For Ti2SnC (P6_3/mmc), we searched for the strain along [0001] under uniaxial stress yielding a volume per atom of 15.01 Å³ within 0.02 Å³, with each run calculated at the r2SCAN level in the unnamed plane-wave code. Runs can be carried out only at -2, -1, 0, +1 and +2 %, with no intermediate settings.

We began at 0 %, which yields 14.88 Å³. It is known that stretching a crystal usually gives it more volume. As the value reached so far is too low, the search moves to the side this points to, where +2 % gives 15.07 Å³.

From a straight line through the last two points, the target should lie at roughly +1.4 %. The run at +1 %, the nearest setting available, yields 14.97 Å³. The target of 15.01 Å³ lies between the results for the neighbouring settings +1 % and +2 %, but neither result is within the tolerance. The closer of the two is +1 %, with 14.97 Å³, and a straight line between the two results reaches the target at about +1.4 %.